### Which biaxial strain in the (001) plane gives the target volume per atom for Sr2NbAlO6 (P4/mmm)

To find out which biaxial strain in the (001) plane brought the volume per atom of Sr2NbAlO6 (P4/mmm) to 12.42 Å³ (within 0.03 Å³), I did a series of calculations in SIESTA with optB88-vdW. The calculations could only be run at -1.6, -0.8, 0, +0.8 and +1.6 %.

My first run was at 0 %. It gave 12.28 Å³. Since stretching a crystal usually gives it more volume and the current value was too low, the next run went to +1.6 %. That run gave 12.54 Å³.

A straight line through the last two runs reached the target at about +0.86 %. The nearest available setting was +0.8 %, which gave 12.41 Å³. With that run inside the tolerance, the search was complete after three runs.